Using PBE+rVV10L in VASP, we go through 12 crystals that contain aluminium one at a time, looking for a minimum direct gap of 1.2 eV within 0.1 eV. For the structures, we relied on a prior relaxation with PBEsol. The mean atomic mass is already known for every candidate, as listed below.

| candidate | structure | mean atomic mass (u) |
|---|---|---|
| ZrAl2PbO6 | Imm2 | 44.84 |
| ScAlO3 | I4/mcm | 23.99 |
| AlInP2 | F-43m | 50.94 |
| InAlN2 | I-42d | 42.45 |
| AlGa2SbAs2 | Imm2 | 73.01 |
| Al2InN3 | P3m1 | 35.13 |
| AlGaInAs3 | Imm2 | 72.72 |
| LaYAl2O6 | I-42m | 37.78 |
| Lu2ScAlO6 | I4/m | 51.79 |
| AlBP2 | P-4m2 | 24.93 |
| Al2SbP | P-4m2 | 51.67 |
| Al2O3 | C2/m | 20.39 |

We can use a trend from earlier results. For crystals that contain aluminium, the minimum direct gap is mostly smaller where the mean atomic mass is higher. The first candidate, Al2SbP, comes out at 0.6 eV. The value is too low. Going to a lower mean atomic mass, the next candidate is ZrAl2PbO6 at 44.84 u, giving 3.1 eV. A straight line through the last two results puts the target at a mean atomic mass of about 50.03 u. Of those left, AlInP2 comes nearest (50.94 u), and it gives 1.2 eV. That is within the tolerance, so the search is over.